**A search of crystals that contain niobium for a specified formation energy**

Which of 11 crystals that contain niobium has a formation energy of -0.92 eV/atom, within 0.08 eV/atom? We calculated the formation energy with PBE in Quantum ESPRESSO, one candidate at a time. For each candidate, the mean nearest-neighbour distance is already available from earlier calculations and is given in the table below.

```
candidate           mean nearest-neighbour distance (Å)
TaNb2N3 (P-62m)                                   2.208
ZrTiNbN3 (I4mm)                                   2.149
Ti2NbVO8 (Pmmm)                                   1.979
Ta2NbC3 (Immm)                                    2.232
CaZrNbPbO6 (F-43m)                                2.199
TaNbN2 (P4/mmm)                                   2.207
NbSbTe8 (P422)                                    2.948
HfNbP (Pnma)                                      2.602
Nb2AsP (Pc)                                       2.570
HfTiNb2O8 (Cmm2)                                  2.031
TaNb2VO8 (P2/m)                                   1.974
```

The choice of candidates was guided by earlier results for crystals that contain niobium, in which a larger mean nearest-neighbour distance mostly goes with a higher formation energy. The search started with Ti2NbVO8, whose formation energy comes out as -2.73 eV/atom. The value lies below the target. The next candidate, Nb2AsP, has a larger mean nearest-neighbour distance of 2.570 Å and gives -0.85 eV/atom. As this value matches the target within the tolerance, the search ends with this crystal, after two runs in total.